**The c-axis product of resistivity and mean free path of TiAl (P4/mmm) as a function of biaxial strain in the (001) plane**

We look for the biaxial strain in the (001) plane at which the c-axis product of resistivity and mean free path of TiAl (P4/mmm) reaches 9.562 ×10⁻¹⁶ Ω m², within 0.060 ×10⁻¹⁶ Ω m², using PBEsol in VASP 6.6.1. Any run has to use one of -1.5, 0, +1.5 and +3 %.

We start at 0 % and obtain 10.210 ×10⁻¹⁶ Ω m². The value is above the target. With only one point, the direction is unclear, so we try -1.5 % and get 9.523 ×10⁻¹⁶ Ω m². That is close enough to the target of 9.562 ×10⁻¹⁶ Ω m², and the search stops here.